The goal is a work function of 4.375 eV, with a tolerance of 0.040 eV, among 11 films that contain tin. We work through them one by one with PBEsol calculations in GPAW. Each candidate's mean nearest-neighbour distance is already known from earlier calculations, and the table shows them.

| candidate | crystal structure | film | mean nearest-neighbour distance (Å) |
|---|---|---|---|
| Ge2Sn2F(0001) | – | 14 Å, H-capped, F at the surface | 2.285 |
| AuSn4(001) | Ccce | 6.4 Å | 2.700 |
| LiSn2As2(11-20) | R-3m | 8.0 Å | 2.664 |
| Au3Sn2Bi(110) | – | 15 Å, Bi at the surface | 2.994 |
| SiGeSn2(010) | Cm | 8.3 Å | 2.610 |
| CuAuSn2(010) | Pnnm | 14.6 Å | 2.659 |
| Cu3Sn(100) | Pmmn | 4.3 Å | 2.593 |
| NiCuAgSn(110) | F-43m | 8.7 Å | 2.593 |
| Sr2Sn3Bi3(111) | – | 12 Å, Sn at the surface | 3.297 |
| SnGeSiC(11-20) | R3m | 11.2 Å | 2.062 |
| Si2GeSnC2(010) | Cm | 5.1 Å | 1.986 |

We can lean on what is known for films that contain tin. There, those with a larger mean nearest-neighbour distance have mostly shown a smaller work function, and this guides the choice. We start with NiCuAgSn(110), and its work function comes out at 4.518 eV. Since that's too high, we look for a larger mean nearest-neighbour distance. For CuAuSn2(010) the mean nearest-neighbour distance is 2.659 Å, and the result is 4.373 eV. This result falls within the tolerance, which makes this crystal the one being looked for.